Let me now determine at which shear strain between [1-100] and [11-20] the minimum direct gap of GaIn2P3 (P3m1) equals 0.513 eV to within 0.008 eV. I calculate it with PBEsol, running Quantum ESPRESSO. I can only run the calculation at 0, +1.2, +2.4 and +3.6 %, so I will restrict the search to these settings.

At 0 % I obtain 0.530 eV. My first run used a setting at one end of the range, and the value came out too high. That leaves settings on one side only, so I try +2.4 % next, which gives 0.450 eV. One result at 0 % and one at +2.4 % enclose the target. The run at +1.2 %, between the two, gives 0.490 eV. The search stops here without success. The results for 0 % and +1.2 % enclose 0.513 eV, but both fall outside the tolerance. Of the two, 0 % comes closest with 0.530 eV. A linear estimate between them gives about +0.5 %.